# A target mean nearest-neighbour distance among crystals that contain platinum

Out of 9 crystals that contain platinum, one with a mean nearest-neighbour distance of 2.4734 Å is sought, within 0.0200 Å. Each candidate is calculated in turn with PW91 in VASP.

The known mean atomic masses of the candidates are listed below.

```
candidate	structure	mean atomic mass (u)
ZrPtSi2	Pmc2_1	85.62
ZnAgPt2	P4/mmm	140.85
YZnPt	I4mm	116.46
HfPt	CsCl type	186.79
Al2Pt	P4/mmm	83.01
ZrPt3	P6_3/mmc	169.12
HfPtGe	half-Heusler	148.73
ZnPtF6	R-3	46.81
PtAs2	Pa-3	114.97
```

Previous results for crystals that contain platinum suggest a link: a higher mean atomic mass mostly comes with a larger mean nearest-neighbour distance. The choice of candidates follows this.

The first calculation, for ZrPt3, gives 2.8386 Å. That is too high, so the next candidate has a lower mean atomic mass: PtAs2, with 114.97 u. It gives 2.4791 Å. This crystal is the one that was looked for, and the search ends after two runs.